My aim was to find a crystal among 12 crystals of space group P6_3mc with a minimum direct gap of 3.00 eV, allowing a deviation of 0.10 eV. Each candidate was calculated separately with PBE in Quantum ESPRESSO.

From earlier calculations, I already knew the formation energy of each candidate. These values are listed here:

| candidate | formation energy (eV/atom) |
|---|---|
| SiSn6O8 | -1.56 |
| VAlO4 | -2.65 |
| Mg2Hf3O8 | -3.14 |
| MgZn2O3 | -1.82 |
| Ba3AlPO7 | -2.76 |
| CdHClO | -1.10 |
| Mg2Zr3O8 | -3.08 |
| MgCdSe2 | -0.93 |
| Mg2Ti3O8 | -2.94 |
| Sc3GaN4 | -1.38 |
| Sr3GaPO7 | -2.55 |
| AlNO4 | -0.74 |

My choice was guided by a trend in earlier results for crystals of space group P6_3mc: those with a higher formation energy mostly have a smaller minimum direct gap. I started with Sc3GaN4, which gave 0.99 eV. This was too low, so I chose a crystal with a lower formation energy next: Ba3AlPO7, whose formation energy is -2.76 eV/atom. It gave 3.38 eV. I drew a straight line through my last two results, which reaches the target at a formation energy of roughly -2.54 eV/atom. I therefore chose Sr3GaPO7, whose formation energy is -2.55 eV/atom, and got 3.06 eV. So this is the crystal I was searching for, and I stopped at this point.